Searching over the biaxial strain in the (0001) plane to reach a target volume per atom for ZnO (wurtzite)

The task was to find the biaxial strain in the (0001) plane that brought the volume per atom of ZnO (wurtzite) to 11.89 Å³, within 0.02 Å³. Each run was a PBEsol calculation done in ABINIT. We restricted ourselves to -1, 0, +1 and +2 %, because no calculations could be carried out at any other setting.

We began with a run at 0 %, which gave 11.77 Å³. At this point the value was too low. We knew that stretching a crystal usually gives it more volume, so we chose +2 % as the next setting, on the side that this pointed to. It gave 11.99 Å³. Using a linear estimate from the last two runs, we expected the target at about +1.1 %. The run at +1 %, the nearest available setting, gave 11.88 Å³. Since this was close enough to the target of 11.89 Å³, no further runs were needed.